## A band gap to order: choosing from crystals that contain gallium

I had 8 crystals that contain gallium and wanted one with a band gap of 0.852 eV, give or take 0.070 eV. Using rMS-RPBEl in VASP 6.6.1, I calculated the band gap for one candidate after another. The atomic positions and cells had been relaxed with r2SCAN before I ran these calculations. The table gives the mean atomic mass of each candidate, which I knew beforehand:

| candidate | structure | mean atomic mass (u) |
|---|---|---|
| Ga6Sb3As2P | Cm | 80.37 |
| AlGa4As4N | R3m | 61.96 |
| AlGa4Sb5 | R3m | 91.47 |
| AlGa4N5 | R3m | 37.59 |
| Ga4SbAs4N | R3m | 71.43 |
| AlGa4P5 | R3m | 46.07 |
| Ga4InAs4N | R3m | 70.74 |
| AlGa4As5 | R3m | 68.05 |

For crystals that contain gallium, earlier results show a clear tendency: a higher mean atomic mass mostly comes with a smaller band gap. I let this guide the choice.

I began with AlGa4P5 and got 1.819 eV. That is too high, so next comes a crystal with a higher mean atomic mass: AlGa4As5, with 68.05 u. It gives 0.881 eV. With this, the search is over: this crystal is the one I was after.